At what strain along [001] under uniaxial stress does the volume per atom of As2H2C9S2Cl2 (P-1) reach 15.643 Å³, to within 0.010 Å³? We answer this with calculations using PET-OMat-S+D3(BJ) in UPET. The set of available settings is limited to -3, -1.5, 0, +1.5 and +3 %.

We start at 0 %, which gives 15.560 Å³. At this stage the value is too low. We know that stretching a crystal usually gives it more volume, so we move to +1.5 % and obtain 15.638 Å³. As this falls within the tolerance, we stop the search, having made two runs in total.